Exercise: search 13 crystals with the Heusler structure for a minimum optical phonon frequency of 61.7 cm⁻¹. The tolerance is 6.0 cm⁻¹. We calculate one candidate at a time with PET-OMat-S in UPET. The table lists the bulk modulus of each candidate. These values come from earlier calculations.

| candidate | bulk modulus (GPa) |
|---|---|
| In2CoCu | 101 |
| Mn2MoSi | 264 |
| Li2GdIn | 41 |
| AlCuRu2 | 200 |
| TbGaAg2 | 75 |
| TmInFe2 | 54 |
| Li2CdPb | 32 |
| TiCo2Mo | 174 |
| Eu2AlHg | 34 |
| Li2TiAl | 53 |
| Mn2ReSi | 272 |
| VAlFe2 | 216 |
| FeOs2Sn | 222 |

Earlier results for crystals with the Heusler structure show a trend. Those with a higher bulk modulus mostly have a higher minimum optical phonon frequency. We use this to guide the choice.

Step 1: calculate AlCuRu2. The result is 137.1 cm⁻¹. That value is too high. A lower bulk modulus should help, so we try TbGaAg2 (75 GPa). The result is 90.8 cm⁻¹. This is too high. So we choose a crystal with a lower bulk modulus: Li2CdPb, with 32 GPa. It gives 63.8 cm⁻¹. This lies within the tolerance. The search therefore stops at this crystal.